# Screening crystals that contain rhodium by maximum atomic spin moment

The aim is to find, among 13 crystals that contain rhodium, a crystal whose maximum atomic spin moment is 1.33 μB within 0.20 μB. We use PBE+U in VASP 6.6.1 and calculate one candidate at a time.

The table below lists the volume per atom of each candidate, taken from earlier calculations.

```
candidate	volume per atom (Å³)
Mn7AgRh2O12 (C2)	12.0
LaCo3Rh4O12 (Im-3)	10.6
EuRhBC (P4_1)	15.8
CsFeRhF6 (Imma)	16.9
Ba3CrRh2O9 (P6_3/mmc)	13.6
EuTlRh (Pnma)	24.4
LiNiRhF6 (P4_2nm)	11.4
Eu12Rh6Pb (Im-3)	30.6
NaVRhO4 (Pnma)	10.7
VRh2O6 (P4_2/mnm)	10.5
EuRh4B (P6/mmm)	15.8
EuPdRhGe2 (P4/nmm)	19.4
EuTl2RhSi2 (Imma)	24.5
```

Earlier results for crystals that contain rhodium show that those with a larger volume per atom mostly have a larger maximum atomic spin moment. This guides the choice of candidates.

We start with EuRhBC, which gives 6.65 μB.

We need a lower value, so we choose VRh2O6 with its smaller volume per atom of 10.5 Å³. It gives 1.10 μB.

A straight line through the last two results puts the target at a volume per atom of about 10.7 Å³. Of the crystals left, NaVRhO4 comes nearest, at 10.7 Å³, and gives 1.32 μB.

The search ends here, since this crystal is the one sought.